Sc3GaO6 (R-3): the pressure that gives a band gap of 4.29 eV within 0.01 eV is sought. Each run uses PBE in the unnamed code. Only 0, 3, 6 and 12 GPa are open for calculation.

At 0 GPa the result is 4.23 eV. Too low on the first run, which already used an extreme setting. The search can only continue on the opposite side. 3 GPa gives 4.29 eV. At 3 GPa the result, 4.29 eV, meets the target of 4.29 eV.